### Finding a crystal with a set density among crystals that contain oxygen

We search 13 crystals that contain oxygen for a density of 5.532 g/cm³, within 0.100 g/cm³, running PBE in the unnamed code for one candidate at a time.

The mean atomic masses of all candidates are available beforehand and listed here:

```
candidate      structure  mean atomic mass (u)
Al2SiSnO7             Cm                    28
CdCu3O4               Pm                    46
ZrTi3O8            I-42m                    30
K2La2Zr3SnO12       I4mm                    47
SnPb3O             Pm-3m                   151
MgSi2GeO7             C2                    24
MoO3              P4/nmm                    36
FeSbO3               R3c                    45
Ba2SrZr3O9          Pmm2                    52
LaGaO3            I4/mcm                    51
ZrHfTi2O8            I-4                    41
Mg3Sn2O5            Immm                    39
ScBS2O                Cc                    27
```

Earlier results for crystals that contain oxygen point to a trend. A higher mean atomic mass mostly comes with a higher density, so we pick candidates accordingly.

Candidate one: LaGaO3. Result: 7.047 g/cm³. That result is too high, so a crystal with a lower mean atomic mass comes next: MgSi2GeO7, whose mean atomic mass is 24 u. It gives 3.770 g/cm³. The linear estimate from the last two results points to a mean atomic mass near 39 u. The nearest remaining crystal is Mg3Sn2O5 (39 u), which gives 4.840 g/cm³. From the last two results, a linear estimate places the target at a mean atomic mass of about 49 u. Among the candidates left, K2La2Zr3SnO12 with 47 u is nearest. It gives 5.495 g/cm³. That matches the target within the tolerance. This crystal is the one we were looking for.